This memo sets out a search among 14 crystals that contain oxygen for a shear modulus of 21.71 GPa within 4.00 GPa, calculating one candidate at a time with PBEsol in VASP.

The formation energy of each candidate is known from earlier calculations and is listed below.

| candidate | formation energy (eV/atom) |
|---|---|
| TaNbW2O8 (Cmm2) | −2.326 |
| RbYTeO (Pmm2) | −1.789 |
| Mg3ZnO4 (Cm) | −2.429 |
| La2CdSnO6 (P2_1/c) | −2.507 |
| CeO2 (fluorite) | −3.555 |
| BaSrZrPdO6 (F-43m) | −2.502 |
| KSbO3 (R-3) | −1.729 |
| HfO2 (P4_2/mnm) | −3.632 |
| Ag2SiO3 (Cmcm) | −1.421 |
| CaZnO2 (R3m) | −2.089 |
| ZrSnO4 (Cmmm) | −2.627 |
| Li2GaInO4 (P2/m) | −1.907 |
| ScAlBi2O6 (R-3) | −2.317 |
| SiPb6O8 (F-43m) | −1.499 |

Past results for crystals that contain oxygen suggest that a higher formation energy mostly means a lower shear modulus, and this is used to guide the search. The first calculation, for Li2GaInO4, yields 62.88 GPa. Being too high, this points towards a higher formation energy. The candidate SiPb6O8, with a formation energy of −1.499 eV/atom, gives 21.54 GPa. That identifies the crystal sought. The search is complete after two runs.